### Searching among crystals that contain iodine for a target density

Which of 11 crystals that contain iodine has a density of 4.02 g/cm³, within 0.10 g/cm³? To answer this, candidates are calculated one after another with MACE-MPA-0 in MACE. Each candidate's mean atomic mass is known in advance and is given in the following table.

```
candidate           mean atomic mass (u)
CsIBr2 (R-3m)                        105
BaSr3I4O2 (Cm)                        94
Li4H3IO3 (P2_1/m)                     19
Hg2AsI (R3m)                         151
LiI (rock salt)                       67
MnCdPI (P3m1)                         81
NaS4I (I4_1/amd)                      46
Li6Se2ICl (P4/mmm)                    36
Rb2SnI6 (P2_1/c)                     117
CsMgI3 (P6_3/mmc)                    108
LiI (wurtzite)                        67
```

The choice was guided by earlier results for crystals that contain iodine, among which those with a higher mean atomic mass mostly also have a higher density.

Hg2AsI is calculated first, with a result of 7.11 g/cm³. Since the value is too high, the next candidate is LiI (rock salt), with a lower mean atomic mass of 67 u. Its result is 4.01 g/cm³. The calculation for LiI (rock salt) gives 4.01 g/cm³, which meets the target of 4.02 g/cm³. In total, two runs were needed.